# Finding a crystal with a given ionisation energy among films that contain aluminium

Which of 12 films that contain aluminium has an ionisation energy of 4.72 eV, within 0.10 eV? To answer this, the ionisation energy of one candidate after another is calculated with PBE in SIESTA. The geometries of the crystals come from an earlier relaxation with PBEsol. The table below gives the band gap of each candidate, taken from earlier calculations.

```
candidate          crystal structure                    film  band gap (eV)
AlGaO3(11-20)                    R-3                   9.8 Å           2.31
AlIn2Sb2As(11-20)               P3m1                   4.4 Å           1.47
Al2SiGeO7(010)                    Cm                   7.9 Å           2.80
ScAl2Ga3N6(10-10)               P31m                   4.8 Å           1.78
AlInCdO4(11-20)                  R3m                   5.0 Å           1.01
AlInAs2(11-20)                   R3m                   4.2 Å           1.81
Li2AlCuAs2(11-20)                R3m                   4.1 Å           1.34
ScZnAlO4(11-20)                  R3m                   6.4 Å           3.30
Sc2AlGaN4(11-20)                P3m1                   6.6 Å           2.35
Al3GaO6(0001)                      –  9 Å, Ga at the surface           4.07
AlGa2As2N(100)                  Imm2                   3.7 Å           0.45
TaAlO4(010)                     Pbcn                  16.9 Å           3.21
```

Among films that contain aluminium, a larger band gap has mostly gone together with a higher ionisation energy in earlier results, and the search uses this as a guide. The first calculation, for AlInCdO4(11-20), yields an ionisation energy of 5.48 eV. As the result exceeds the target, we turn to a crystal with a smaller band gap, namely AlGa2As2N(100) (0.45 eV), which yields 4.75 eV. This crystal meets the requirement, and the search is complete after two runs.